This section identifies which of 8 crystals with the Heusler structure has a Fermi velocity of 3.273 ×10⁵ m/s, within 0.100 ×10⁵ m/s. We calculated candidates one by one with PBEsol in GPAW. We list below the mean nearest-neighbour distance of each candidate. The values come from earlier calculations.

```
candidate  mean nearest-neighbour distance (Å)
Ag2AuSn                                   2.88
AlNi2Ag                                   2.54
TaMn2Al                                   2.57
MnGaRh2                                   2.59
Al2PtIr                                   2.63
YCdAg2                                    2.97
Co2MoSi                                   2.49
Ni2PtSn                                   2.61
```

The choice of candidates followed a trend from earlier results for crystals with the Heusler structure. In these, the mean nearest-neighbour distance and the Fermi velocity mostly rise together.

The first calculation, for Ni2PtSn, gives 5.739 ×10⁵ m/s. The result exceeds the target. Co2MoSi, with its smaller mean nearest-neighbour distance of 2.49 Å, gives 1.692 ×10⁵ m/s. A straight line through the last two results puts the target at a mean nearest-neighbour distance of about 2.54 Å. Of the remaining candidates, AlNi2Ag comes nearest (2.54 Å). It gives 5.206 ×10⁵ m/s. The search ends here with no result. The mean nearest-neighbour distance sought lies between 2.49 Å and 2.54 Å, as follows from the computed values and the search rule. None of the uncomputed candidates falls in this window. The closest result remains that of Co2MoSi, at 1.692 ×10⁵ m/s, against a target of 3.273 ×10⁵ m/s.